This search looks among 12 crystals of the WC type for a bulk modulus of 68.4 GPa within 7.0 GPa. Each candidate is calculated in turn with PBE in GPAW 26.7.0.

From earlier calculations, volume per atom is already known for each candidate:

```
candidate  volume per atom (Å³)
NbP                       16.01
MgAl                      19.41
AgAu                      18.04
ZnCd                      19.08
CoRh                      12.91
YTe                       29.43
WP                        14.67
AuPt                      16.88
ZrHf                      22.94
HfS                       17.27
CdAu                      19.64
MoP                       14.56
```

Guiding the choice is a rule from earlier results for crystals of the WC type: as volume per atom rises, bulk modulus mostly falls.

For the first candidate, AuPt, the bulk modulus comes out at 187.1 GPa.

Since the result is above the target, ZrHf is chosen next for its larger volume per atom of 22.94 Å³. Its result is 101.4 GPa.

Too high. Next is YTe, whose volume per atom of 29.43 Å³ is larger, with a result of 60.4 GPa.

Closest so far is YTe, at 60.4 GPa. Based on the results and the search rule, the wanted volume per atom lies between 22.94 Å³ and 29.43 Å³, but none of the candidates still untried falls there. The search is therefore closed without a match.